Of 11 single layers, one is sought whose electron affinity comes to 4.606 eV, within 0.200 eV. Each candidate is calculated in turn with PBEsol+U in VASP 6.6.1.

The band gap of each candidate is known from earlier calculations and is listed below.

| candidate | band gap (eV) |
|---|---|
| CrGaS2I2 | 0.476 |
| WMoS4 | 1.757 |
| WMoO4 | 1.085 |
| MgH2O2 | 3.295 |
| CdH2O2 | 2.220 |
| CrClO | 1.758 |
| NiBr2 | 2.119 |
| WMoS2O2 | 1.233 |
| NiI2 | 1.259 |
| CaH2O2 | 3.706 |
| ZnH2O2 | 2.550 |

Among single layers, a larger band gap has mostly gone with a smaller electron affinity in earlier results, and the search uses this as a guide.

The first candidate is CrClO, with an electron affinity of 5.107 eV. This is too high, so the next candidate has a larger band gap: NiBr2, at 2.119 eV. It gives 4.501 eV. With 4.501 eV, NiBr2 meets the target of 4.606 eV after two runs.